The search covers 8 films that contain lanthanum, with a target ionisation energy of 5.809 eV and a tolerance of 0.100 eV. Calculations are made with PBE in GPAW, one candidate at a time.

Values of band gap already calculated for the candidates are collected in the following table.

```
candidate          crystal structure                     film  band gap (eV)
La2MgTiO6(010)                P2_1/c                    8.5 Å          3.029
La2S2O(010)                     Pnma                    6.1 Å          2.145
NaCaLaI6(11-20)                 P312                    7.9 Å          2.477
LaYSc2In2N6(110)                   –  10 Å, La at the surface          0.485
Ba2LaTaO6(010)                  C2/m                   12.3 Å          2.338
La2WO6(11-20)                    R-3                    6.4 Å          3.225
La2AgIrSb2(11-20)                R3m                    9.5 Å          0.295
Li3LaSeC(11-20)                 P3m1                    8.1 Å          1.124
```

For films that contain lanthanum, earlier calculations indicate that the ionisation energy is mostly higher where the band gap is larger. Candidates are selected with this in mind. For La2S2O(010), the first candidate, the ionisation energy comes out as 4.835 eV. This is too low, so a crystal with a larger band gap is taken next: La2MgTiO6(010), with 3.029 eV. It gives 5.722 eV. This crystal is therefore the one that was sought, and the search ends.